**Searching among crystals of space group P6_322 for a crystal with a set Young's modulus**

Which of 9 crystals of space group P6_322 has a Young's modulus of 414.02 GPa, within 5.00 GPa? I calculate the Young's modulus with PET-MAD-S 1.6 in UPET, one candidate at a time.

The formation energy of each candidate is known from earlier calculations and is listed below.

| candidate | formation energy (eV/atom) |
|---|---|
| TaCu5 | 0.159 |
| Cu5Mo | 0.285 |
| NbCu5 | 0.148 |
| TaAl5 | -0.206 |
| Al5Mo | -0.259 |
| NbAl5 | -0.242 |
| Al5W | -0.175 |
| NbMo2N3 | -0.742 |
| Ti3VWSi3 | -0.732 |

The choice follows what earlier results show for crystals of space group P6_322, namely that the Young's modulus tends to fall as the formation energy rises. My first run is for TaCu5, and the result is 158.34 GPa. Below the target. A crystal with a lower formation energy comes next, NbMo2N3 with -0.742 eV/atom, giving 413.70 GPa. That matches the target of 414.02 GPa within the tolerance, and I stop after two runs.